**The longitudinal speed of sound of crystals of space group C2/m and the choice of a crystal**

We now seek, among 13 crystals of space group C2/m, a crystal with a longitudinal speed of sound of 2.98 km/s, allowing 0.10 km/s. The longitudinal speed of sound is obtained with SevenNet-0 in SevenNet for one candidate after another.

Previous calculations provide the mean nearest-neighbour distance for all candidates. They are shown in the table that follows.

| candidate | mean nearest-neighbour distance (Å) |
|---|---|
| HfTa2Nb4N7 | 2.19 |
| ScFeAu2O4 | 2.07 |
| ReW7 | 2.73 |
| TaNb3C2N2 | 2.20 |
| La2YAlO6 | 2.07 |
| Hf2VWC4 | 2.19 |
| Ba2SrCaCu4Bi4 | 2.97 |
| Mn2TeS | 2.68 |
| La8TeSe2SO8 | 2.55 |
| Hf2NbWC4 | 2.24 |
| Ba2LaVO6 | 2.15 |
| Co5Ir | 2.47 |
| Sc3In2N5 | 2.26 |

Among crystals of space group C2/m, a larger mean nearest-neighbour distance has mostly gone together with a lower longitudinal speed of sound in earlier results, and the search makes use of this. The search starts with Hf2NbWC4. Its longitudinal speed of sound is 6.00 km/s. Too high. Following the rule of thumb, we choose Ba2SrCaCu4Bi4, whose mean nearest-neighbour distance of 2.97 Å is larger, and find 2.83 km/s. Too low. Following the rule of thumb, we choose ReW7, whose mean nearest-neighbour distance of 2.73 Å is smaller, and find 4.32 km/s. The search therefore finishes without finding the crystal it was meant to find. From the values obtained and the rule behind the choice of candidates, one expects that crystal to have a mean nearest-neighbour distance in the range from 2.73 Å to 2.97 Å. The candidates still untried all lie outside this range. The closest value seen so far is 2.83 km/s, obtained for Ba2SrCaCu4Bi4.